Among 9 crystals that contain germanium, we seek a minimum direct gap of 1.721 eV, allowing a deviation of 0.100 eV. Calculations with LDA in VASP 6.6.1 proceed one candidate at a time. The crystal structures used here come from an earlier relaxation with PBEsol. The following table lists the mean atomic mass of each candidate, which is known beforehand.

```
candidate,structure,mean atomic mass (u)
MgCdGeSnO6,R3,42.40
ZrGeO4,P4/nbm,37.98
Si3Ge4Sn,Pmm2,61.69
MgZnGeO3,P3m1,35.05
GeSnTeS,R3m,87.75
GeSO3,P2_1/m,30.54
HfSiGe2O8,Pm,39.99
Mg2GeSnO6,R3,33.59
Ge3CO8,C2,29.82
```

The choice of the next candidate follows a trend seen in earlier results for crystals that contain germanium: a higher mean atomic mass mostly comes with a smaller minimum direct gap.

The first candidate is GeSnTeS, and its minimum direct gap comes out as 0.196 eV. Too low a value calls for a lower mean atomic mass. With 61.69 u, Si3Ge4Sn fits, and its calculation yields 0.277 eV. We are below the target and move to HfSiGe2O8, whose mean atomic mass of 39.99 u is lower. This gives 1.767 eV. Here the result agrees with the target of 1.721 eV, which identifies this crystal as the one sought.